### How the share of Ba replaced by Pb sets the volume per atom of BaSe (rock salt)

The task: find the share of Ba replaced by Pb at which BaSe (rock salt) has a volume per atom of 31.8 Å³, give or take 0.3 Å³. Calculations with PBEsol, run in VASP, will answer it. Before you choose, check which settings are available. The calculations exist only for 0, 25, 50, 75 and 100 %.

As a first run, we take 25 %. This gives 33.5 Å³. That is too high. With only one run, we do not yet know which way to go, so a second run is made at 0 %. It gives 35.1 Å³.

Using a straight line through the two latest results, the estimate is about 52 %. The closest setting we can use is 50 %, and it yields 31.9 Å³. Here the result matches the target of 31.8 Å³ within the tolerance, and the search ends.